For GaIn3O6 (R3), we look for the biaxial strain in the (0001) plane that gives a minimum direct gap of 3.107 eV within 0.006 eV. The minimum direct gap is calculated with GLLB-SC, using GPAW 26.7.0. Before these calculations, the structures had been relaxed with PBE, which is a different method. For this question, the set of allowed settings is fixed: -3, -2, -1 and 0 %.

Run 1 is at 0 % and gives 2.989 eV. The result of the first run, made at the edge of the range of settings, was below the target. This leaves settings on one side only. Of these, -1 % is run next, with the result 3.060 eV.

A straight line through the last two runs reaches the target at about -1.7 %. The nearest available setting is -2 %, and it gives 3.110 eV. No further runs are needed, because this value is within the tolerance. In total, the search took three runs.